What strain along [100] under uniaxial stress puts the transverse strain of TiTa (Cmmm) at −1.085 %? Within 0.100 % is good enough. We try settings one by one with CHGNet 0.3.0 in the chgnet package. Runs are possible at -2.4, -1.2, +1.2 and +2.4 %. That's the full list.

First run: −2.4 %. Result: 1.073 %. Right now we are too high. Here is the physics: a crystal that is stretched in one direction usually shrinks across it. That points to +1.2 %. The result is −0.529 %. A linear estimate from the last two runs says about +2.4 %. Closest available is +2.4 %. It gives −1.042 %. That is close enough to −1.085 %. The search is done after three runs.